We look for a crystal with an effective electron mass of 0.88 mₑ, within 0.03 mₑ. There are 11 crystals of four elements to choose from. Each candidate is calculated on its own, with PBE in VASP. Structure relaxation was a separate step. It used another method, PBEsol.

Here is the band gap for each candidate, taken from earlier calculations.

```
candidate    structure  band gap (eV)
Al2Ga3Sb3P2       Imm2           0.39
ZrHf2SnO8         Pmm2           2.64
LiCr4SbO8        I-4m2           0.98
Zn4TeSe2S         Pmm2           1.16
ZnCd3Se2S2          Pm           0.75
BaSrTi2O6           Pm           1.93
SiGe3N4O2           P1           3.31
ZrHf2TiO8         C222           3.03
AlGaIn2O6           R3           2.14
MgZnHg2Te4         I-4           0.54
AlGa3In2N6          P1           1.38
```

This rule holds for crystals of four elements in earlier results: if the band gap is larger, the effective electron mass is mostly larger too. It guides the search. For AlGaIn2O6, the first candidate, the effective electron mass is 0.23 mₑ. The value is below the target. So the next crystal should have a larger band gap. ZrHf2TiO8 has 3.03 eV, and it gives 0.89 mₑ. This is the crystal we were looking for.